This section searches 14 crystals of space group I-4m2 for one with a maximum zone-centre phonon frequency without LO shift of 122.1 cm⁻¹, to within 20.0 cm⁻¹. Candidates are calculated one at a time with PET-MAD-S 1.6 in UPET. The following table gives the mean atomic mass of each candidate, which is known beforehand.

```
candidate   mean atomic mass (u)
YAlIn2N4                   50.19
Zn3Be2SeS4                 42.14
Cd2PbS3                    88.03
Sc2SnTe2S2                 75.42
AlGa4Sb5                   91.47
YAgSO                      61.21
AlIn2Sb2P                  88.52
TlAuTe2                   164.14
Ga5Sb4As                   91.06
AlGa4P5                    46.07
MgCuPCl                    38.57
Zn2CdTe3                  104.33
AlGa4As5                   68.05
Al2GaSbAs2                 65.88
```

The choice was guided by a trend seen in earlier results for crystals of space group I-4m2, namely that a higher mean atomic mass mostly comes with a lower maximum zone-centre phonon frequency without LO shift.

The search begins with YAgSO, for which the calculation gives 398.8 cm⁻¹.

Since the result lies above the target, the next candidate should have a higher mean atomic mass. This is Zn2CdTe3, with 104.33 u, and its calculation gives 184.3 cm⁻¹.

With the result too high, TlAuTe2 is chosen next for its higher mean atomic mass of 164.14 u. It gives 130.4 cm⁻¹.

This value meets the target within the tolerance, so this crystal is the one being looked for.